### Tuning the density of states near the Fermi level of WMoSi4 (C2/m) by thickness of a film with (100) faces

Target: a density of states near the Fermi level of 0.51 states/eV per atom for WMoSi4 (C2/m), within 0.04 states/eV per atom. Setting: thickness of a film with (100) faces. Method: LDA in GPAW. Calculations are available only at 3.9, 7.8, 11.7 and 15.6 Å.

We start at 3.9 Å. This gives 1.18 states/eV per atom.

The search began at an end of the available settings. That result exceeds the target. The next candidate is 7.8 Å, on the only side left. It yields 0.51 states/eV per atom.

The tolerance is met, and the search ends here.